Calculations with PBEsol in VASP are carried out on 11 crystals that contain beryllium, one at a time, to find one with a maximum zone-centre phonon frequency without LO shift of 582.26 cm⁻¹, within 10.00 cm⁻¹.

Each candidate is listed below together with its mean atomic mass, which is already known.

| candidate | structure | mean atomic mass (u) |
|---|---|---|
| BeCd3S4 | I-42m | 59.31 |
| Be3CdSe3S | R3m | 51.05 |
| BePt2Ge | Heusler | 117.95 |
| MgBe2As2 | P-3m1 | 38.43 |
| CaBe2N2 | P-3m1 | 17.22 |
| Na2Be3S4 | P-6m2 | 22.36 |
| BeSe | zinc blende | 43.99 |
| BeS | zinc blende | 20.54 |
| K4BeAs2 | R-3m | 45.04 |
| BeFeCoSi | F-43m | 37.97 |
| BeTe | zinc blende | 68.31 |

In earlier results for crystals that contain beryllium, those with a higher mean atomic mass have mostly shown a lower maximum zone-centre phonon frequency without LO shift. The search makes use of this relation when selecting candidates.

The first calculation is carried out for CaBe2N2 and yields a maximum zone-centre phonon frequency without LO shift of 810.53 cm⁻¹. This is too high, so a crystal with a higher mean atomic mass is chosen next: BeCd3S4, with a mean atomic mass of 59.31 u. It gives 506.76 cm⁻¹. On a linear estimate from the last two results, the target corresponds to a mean atomic mass of about 48.85 u. The candidate nearest to this is Be3CdSe3S, at 51.05 u, and the calculation gives 536.12 cm⁻¹. A linear estimate from the two most recent results puts the target near a mean atomic mass of 38.07 u. The nearest remaining candidate is BeFeCoSi (37.97 u), which yields 468.96 cm⁻¹. Against the expected trend, BeFeCoSi lies further from the target than before. The mean atomic mass evidently does not determine the result alone, and the search proceeds. As the result is too low, a candidate with a lower mean atomic mass is taken next. For BeS (20.54 u), the calculation gives 575.83 cm⁻¹. The target of 582.26 cm⁻¹ is met by BeS, which gives 575.83 cm⁻¹. In total, five runs were required.